Exercise: adjusting the pressure to set the volume per atom of BaClF (P4/nmm)

The task is to find the pressure at which BaClF (P4/nmm) has a volume per atom of 20.65 Å³, within 0.10 Å³. The calculations are carried out with PBEsol in Quantum ESPRESSO. The set of available settings is limited to 0, 1.5, 3 and 6 GPa.

We start at 1.5 GPa, which gives 22.10 Å³. The value so far is too high. Since pressure lowers the volume per atom, the next setting should be 3 GPa, which gives 21.55 Å³. From a straight line through the two most recent points, the target lies near 5.5 GPa. At 6 GPa, the nearest available setting, the result is 20.62 Å³. This result is close enough to the target, so no further runs are needed.